The question is which pressure brings the mean nearest-neighbour distance of ReMoSe4 (P-6m2) to 2.5110 Å, with a tolerance of 0.0007 Å. It is answered with PBE+D3(BJ) calculations in GPAW. No runs can be made at settings other than 0, 1.5, 3 and 4.5 GPa.

At 0 GPa, the first calculation gives 2.5246 Å. The last result is too high. Given that pressure usually brings the atoms closer together, the search moves to 1.5 GPa. This setting yields 2.5197 Å. A straight line through the last two runs reaches the target at about 4.2 GPa. The nearest available setting is 4.5 GPa, which gives 2.5106 Å. This is within the tolerance, and the search ends here.

The table below lists all runs described above in the order they were performed.

```
pressure (GPa)  mean nearest-neighbour distance (Å)
0                                            2.5246
1.5                                          2.5197
4.5                                          2.5106
```